We searched 14 crystals that contain lead for one with an effective electron mass of 0.460 mₑ, within 0.020 mₑ, calculating the effective electron mass of each candidate in turn with r2SCAN in VASP. For each candidate, the band gap was available from previous calculations. These values are listed here.

| candidate | structure | band gap (eV) |
|---|---|---|
| Sn2Pb3Se3S2 | Cm | 0.40 |
| Cs2Pb2Br5Cl | Fmm2 | 2.22 |
| PbZrO3 | P4mm | 2.55 |
| SnPbO3 | Amm2 | 1.92 |
| Pb2SO5 | C2/m | 3.58 |
| Zr2Pb4Sb2O13 | Imm2 | 1.92 |
| Ba4SnPbO8 | Cmmm | 2.32 |
| CdPb4Te5 | C2/m | 0.56 |
| ZrSn2Pb3O9 | Amm2 | 3.13 |
| Ba2SnPbS4 | P2_1 | 1.83 |
| Sr2SnPbO6 | Fm-3m | 0.47 |
| TiSnPb2O6 | I4mm | 2.94 |
| Au2PbO4 | I4_1/a | 0.66 |
| SnPb2Te2Se | Imm2 | 0.44 |

We used a trend seen in earlier results for crystals that contain lead: a larger band gap mostly went with a larger effective electron mass.

We started with Cs2Pb2Br5Cl, which gave 0.250 mₑ. The value fell short of the target, so the search turned to a crystal with a larger band gap, TiSnPb2O6 at 2.94 eV. The result was 0.334 mₑ. With the result too low, we chose Pb2SO5, whose band gap of 3.58 eV was larger. Its calculation gave 0.591 mₑ. Drawing a straight line through the last two results gave a band gap of about 3.25 eV for the target. We chose ZrSn2Pb3O9, whose band gap of 3.13 eV was nearest among those left, and obtained 0.460 mₑ. This was the crystal in question, found after four runs.